## Finding the biaxial strain in the (10-10) plane at which Sc2AlN3 (P-3m1) reaches a target minimum direct gap

The question here is at which biaxial strain in the (10-10) plane the minimum direct gap of Sc2AlN3 (P-3m1) reaches 1.702 eV, within 0.010 eV. Calculations with LDA in Quantum ESPRESSO 7.5 are used to answer it. All calculations start from structures relaxed earlier with PBEsol. Within this work, runs are possible at 0, +1, +2 and +3 % and at no other settings.

Starting at 0 %, the calculation gives 1.732 eV. A value that is too high at an end of the range leaves just one direction to go. So the search moves to +2 %. This run gives 1.671 eV. From a straight line through the last two points, about +1.0 % should reach the target. Running at the nearest setting, +1 %, gives 1.730 eV. No setting reaches the target. The neighbouring settings +1 % and +2 % give results on either side of 1.702 eV, but neither lies within the tolerance. The closer of the two is +1 %, with 1.730 eV. A straight line between the two results reaches the target at about +1.5 %.